Selecting among crystals of four elements by Young's modulus

The aim here is to find which of 10 crystals of four elements has a Young's modulus of 101.8 GPa within 6.0 GPa, calculating the Young's modulus with SevenNet-l3i5 in SevenNet 0.13.0 for one candidate at a time. Earlier calculations give the formation energy of every candidate, and these values are collected in the following table.

| candidate | structure | formation energy (eV/atom) |
|---|---|---|
| CoNi2AuSi4 | Pm | -0.33 |
| SiGe3N4O2 | P1 | -0.83 |
| LuScAl2O6 | P-3m1 | -3.29 |
| Mg2Bi3SbO12 | Cmm2 | -1.37 |
| K2NbSbO6 | Fm-3m | -2.00 |
| Li2NbPO6 | R3 | -2.19 |
| Sc2V2CuIr | P4/mmm | -0.17 |
| La4B2N2O3 | Cm | -2.12 |
| AlGaCu2O4 | P-3m1 | -1.70 |
| Al2B2SbAs3 | Cm | -0.02 |

The choice of candidates was guided by a trend seen earlier for crystals of four elements: where the formation energy is higher, the Young's modulus is mostly lower.

The search begins with K2NbSbO6, which gives a Young's modulus of 265.2 GPa. Since the result lies above the target, the next candidate has a higher formation energy. It is Al2B2SbAs3, at -0.02 eV/atom, and it gives 83.4 GPa. A linear estimate based on the last two results suggests a formation energy of about -0.22 eV/atom. The nearest remaining candidate is Sc2V2CuIr, at -0.17 eV/atom, with a result of 81.5 GPa. The result for Sc2V2CuIr moved away from the target, against the rule of thumb, so the formation energy is evidently not all that counts. The search goes on. Since the result lies below the target, the next candidate has a lower formation energy. It is SiGe3N4O2, at -0.83 eV/atom, and it gives 152.5 GPa. A straight line through the last two results puts the target at a formation energy of about -0.36 eV/atom. Of the candidates left, CoNi2AuSi4 comes nearest, at -0.33 eV/atom, and it gives 102.5 GPa. The value is close enough to 101.8 GPa to identify this crystal as the one sought, after five runs.